**How the mean nearest-neighbour distance of Ga5As2P3 (C2) depends on thickness of a film with (100) faces: status of the search**

The aim of this search is the thickness of a film with (100) faces that brings the mean nearest-neighbour distance of Ga5As2P3 (C2) to 2.408 Å within 0.004 Å. All runs use r2SCAN in VASP 6.6.1. I have set up calculations at 4.4, 8.7, 13.1 and 17.5 Å only. Settings between these values are not possible.

I started at 8.7 Å, which gives 2.423 Å. The value is too high so far. With only one point the direction is unknown, so next I calculated at 13.1 Å and got 2.405 Å. This result lies within the tolerance, and I ended the search at this point.